Screening crystals that contain tellurium for a target effective electron mass

Which of 13 crystals that contain tellurium has an effective electron mass of 0.231 mₑ, within 0.020 mₑ? We calculate the effective electron mass one candidate at a time with PBE in Quantum ESPRESSO.

Earlier calculations provide the following minimum direct gaps for the candidates.

\begin{tabular}{lrr}
\hline
candidate & structure & minimum direct gap (eV) \\
\hline
Zn5Te2SeS2 & Imm2 & 1.0 \\
Zn3Te2Se & P3m1 & 0.5 \\
Zn2Cd2Te2SeS & Pmm2 & 0.4 \\
MgZnCd2Te4 & Cm & 1.0 \\
Pb8Te3Se4S & P3m1 & 1.0 \\
Zn4TeSeS2 & Cm & 0.9 \\
Zn5Te2SeS2 & I-4m2 & 0.9 \\
CsScTeSe & Fmmm & 1.8 \\
Zn6TeSe4S & P3m1 & 0.3 \\
SrCaTeS & R3m & 2.3 \\
K5NaTe3 & P-62m & 1.1 \\
ZnHg2Te3 & C2 & 0.9 \\
Zn3Te2Se & Imm2 & 0.9 \\
\hline
\end{tabular}

Since earlier results for crystals that contain tellurium mostly pair a larger minimum direct gap with a larger effective electron mass, we choose candidates accordingly.

Starting with MgZnCd2Te4, we obtain an effective electron mass of 0.091 mₑ.

The result is below the target. Next is K5NaTe3, with a larger minimum direct gap of 1.1 eV, giving 0.245 mₑ.

This crystal fits the search, and no further candidates need to be checked.